## SiSn (rock salt): locating the share of Sn replaced by Ge that yields a chosen mean nearest-neighbour distance

The question is at which share of Sn replaced by Ge the mean nearest-neighbour distance of SiSn (rock salt) reaches 2.592 Å, within 0.010 Å. Calculations with PET-OMAD-S in UPET 0.3.1 are used to answer it. No settings other than 0, 25, 50, 75 and 100 % could be computed in this series.

The initial run at 0 % returned 2.787 Å.

Because the first run was made at the extreme setting and its result was too high, the search can proceed in one direction only. The run at 50 % followed and gave 2.696 Å.

The direction was correct but the step too small. Continuing to 100 % gave 2.585 Å.

This result falls within the accepted tolerance around the target of 2.592 Å. No further setting was tested.

A complete record of the runs, arranged in the order in which they were performed, is given below.

```json
[
  {"share replaced (%)": 0, "mean nearest-neighbour distance (Å)": 2.787},
  {"share replaced (%)": 50, "mean nearest-neighbour distance (Å)": 2.696},
  {"share replaced (%)": 100, "mean nearest-neighbour distance (Å)": 2.585}
]
```